Which of these 13 crystals of two elements reaches a net spin moment per atom of 0.685 μB, within 0.060 μB? We find out by running WC in FLEUR on one candidate after another. Before these calculations, the crystal structures were relaxed with a different method, LDA.

From earlier calculations we already know the density of states near the Fermi level of each candidate:

| candidate | DOS within 0.2 eV of the Fermi level (states/eV per atom) |
|---|---|
| PtRu7 (P4/mmm) | 2.0 |
| Fe3Rh (R-3m) | 0.9 |
| Fe7Co (Im-3m) | 0.9 |
| Fe3Pt (R-3m) | 0.8 |
| Fe7Pt (Im-3m) | 0.9 |
| CoRh (Cmmm) | 1.6 |
| FeNi (R-3m) | 1.1 |
| Fe3Co (R-3m) | 0.9 |
| Fe3Pd (R-3m) | 0.8 |
| MnRh (P4/mmm) | 1.0 |
| Fe7Ni (C2/m) | 1.1 |
| Fe7Pd (Im-3m) | 1.1 |
| MnFe3 (R-3m) | 1.2 |

Among crystals of two elements, a higher density of states near the Fermi level mostly goes with a smaller net spin moment per atom, according to earlier results. That helps us pick the next candidate.

We begin with Fe3Pd, which gives 2.085 μB.

The value is too high. Going to a higher density of states near the Fermi level, the next candidate is CoRh at 1.6 states/eV per atom, giving 1.145 μB.

Drawing a straight line through the two latest results, we expect the target near a density of states near the Fermi level of 2.0 states/eV per atom. We take PtRu7 (2.0 states/eV per atom) and get 0.000 μB.

Let's close this search. Our rule and the runs so far tell us the right crystal should sit between 1.6 states/eV per atom and 2.0 states/eV per atom in density of states near the Fermi level. There is no remaining candidate in that interval. Of everything we computed, CoRh came closest, with 1.145 μB.